Calculations with PET-OMAD-S+D3(BJ) in UPET are used, one candidate at a time, to find which of 12 crystals of space group Cm that contain phosphorus has a transverse speed of sound of 3.899 km/s to within 0.070 km/s.

Listed in the following table is the mean nearest-neighbour distance of each candidate, as obtained in earlier calculations.

```
candidate,mean nearest-neighbour distance (Å)
Ga4In2AsP5,2.376
Ga2In2SbAsP2,2.446
Al3Ga2InAs3P3,2.378
Al5GaSb2P4,2.392
Al4GaP5,2.344
Al5GaP4N2,2.082
AlB5P3N3,1.605
ScGa2In3P6,2.412
AlGaInP3,2.366
Al5In2As6P,2.435
Al4SbAsP2,2.395
Ga6SbAsP4,2.357
```

As earlier results for crystals of space group Cm that contain phosphorus show, those with a larger mean nearest-neighbour distance tend to have a lower transverse speed of sound, which serves as a guide in choosing candidates.

For Al5GaP4N2, the first candidate, the transverse speed of sound comes out as 4.125 km/s. With the value too high, Al4GaP5 follows, having a larger mean nearest-neighbour distance of 2.344 Å. It gives 3.926 km/s. This crystal is therefore the one that was sought.